# Finding the strain along [001] under uniaxial stress that gives Ni2SiGe (Pmn2_1) a chosen uniaxial stress

The strain along [001] under uniaxial stress is varied until the uniaxial stress of Ni2SiGe (Pmn2_1) comes to −1.69 GPa, within 0.20 GPa. The runs use PET-OMat-S in UPET. Runs can only be done at -2.4, -1.2, +1.2 and +2.4 %.

At −1.2 %, the first value is −1.19 GPa. So far the result is too high. It is known that more stretching needs more tensile stress. This points to −2.4 % as the next setting, which gives −2.14 GPa. Both −2.4 % and −1.2 % fall outside the tolerance, although the target of −1.69 GPa lies between their results. They are neighbours, so no setting remains between them. The nearest result is that of −2.4 %, −2.14 GPa. A straight line through the two results meets the target near −1.8 %.